Calculations with r2SCAN+D3(BJ) in GPAW are used to find the biaxial strain in the (0001) plane at which Te (P3_221) attains a band gap of 0.37 eV, to within 0.01 eV. Calculations are available only at the settings -1.6, -0.8, 0, +0.8 and +1.6 %.

Starting at 0 %, the calculation returns 0.29 eV. As the value falls short of the target and the direction of change is not yet known, a further run at +1.6 % is made. It yields 0.44 eV. A linear estimate from the last two results places the target near +0.85 %. The closest setting available, +0.8 %, yields 0.37 eV. The target of 0.37 eV is thereby met within the tolerance, and the search ends after three runs.